Goal: pick, from 9 point defects in crystals that contain manganese, a crystal with a defect formation energy of 2.506 eV within 0.200 eV. The defect formation energy comes from LDA runs in VASP, one candidate at a time.

The table below lists the maximum shift of a host atom of each candidate from earlier calculations.

| candidate | crystal structure | defect | max. shift of a host atom (Å) |
|---|---|---|---|
| TiMnPd2Sb2 | R3m | Pd-on-Ti antisite, cell of 24 atoms | 0.14 |
| VMn | CsCl type | Mn vacancy, cell of 31 atoms | 0.05 |
| Li2MnO3 | C2/m | Li vacancy (site 3 of 3), cell of 35 atoms | 0.10 |
| MnCo2Si | Heusler | Co vacancy, cell of 31 atoms | 0.14 |
| MnS | rock salt | Mn vacancy, cell of 31 atoms | 0.06 |
| MnCr2S4 | spinel | Cr-on-Mn antisite, cell of 28 atoms | 0.03 |
| KLiMnO2 | C2/m | O vacancy (5-fold site), cell of 29 atoms | 0.16 |
| TiMnCo2 | Heusler | Co-on-Mn antisite, cell of 32 atoms | 0.05 |
| Mn2MoSnO7 | Cm | O vacancy (site 1 of 5), cell of 32 atoms | 0.74 |

For point defects in crystals that contain manganese, earlier results link a larger maximum shift of a host atom to a higher defect formation energy in most cases, and the search follows this trend.

1. First, the O vacancy in KLiMnO2 yields 5.793 eV.
2. Too high. The next choice is the Mn vacancy in VMn, with a smaller maximum shift of a host atom of 0.05 Å, and it returns 2.607 eV.

This crystal meets the target of 2.506 eV, so the search ends after two runs.